Calculations with LDA in SIESTA are used to find at which pressure the lattice parameter c of Sb (R-3m) equals 10.90 Å, within 0.01 Å. Calculations are available only at 0, 0.5, 1 and 2 GPa.

A first run at 0 GPa yields 11.03 Å.

The value found up to this point is too high. Pressure usually shortens the lattice parameters, so the search moves to 1 GPa, where the result is 10.90 Å. The result is within the tolerance, and with that the search is complete after two runs.